Screening crystals of space group P4/nmm that contain fluorine for a chosen lattice parameter a

Out of 11 crystals of space group P4/nmm that contain fluorine, which has a lattice parameter a of 4.023 Å, within 0.020 Å? I computed candidates one after another with LDA in GPAW.

Known mean atomic mass of each candidate:

```
candidate  mean atomic mass (u)
SrClF                     47.36
SrAgTeF                   85.52
BaCdPF                    74.93
BaIF                      94.41
CaClF                     31.51
CaAgTeF                   73.64
BaCdSbF                   97.62
BaCdAsF                   85.92
BaClF                     63.93
BaZnAsF                   74.16
PbClF                     87.22
```

The choice uses a trend from earlier results for crystals of space group P4/nmm that contain fluorine: where the mean atomic mass is higher, the lattice parameter a is mostly larger too.

CaAgTeF goes first and gives a lattice parameter a of 4.054 Å.

Above the target. A lower mean atomic mass is tried with BaClF (63.93 u), which gives 4.298 Å.

BaClF breaks the rule of thumb and moves away from the target. The mean atomic mass isn't everything. Since the value is too high, the next candidate is SrClF, whose mean atomic mass is lower (47.36 u). Result: 4.023 Å.

That is the one, so no further candidates need to be checked.